## Share of Te replaced by Se required for a target lattice parameter a in MgTe (wurtzite)

The aim is to find the share of Te replaced by Se at which MgTe (wurtzite) has a lattice parameter a of 4.2840 Å, to within 0.0200 Å. Calculations were performed with PBEsol using GPAW. The search is restricted to the computed settings, namely 0, 16.7, 66.7, 83.3 and 100 %.

At 100 %, the initial calculation yields 4.2198 Å.

A value that is too low at the outermost setting leaves only one direction open. This was the outcome of the first run, and the search continued with 83.3 %, which gave 4.2752 Å. This is within the tolerance, and the search ends here.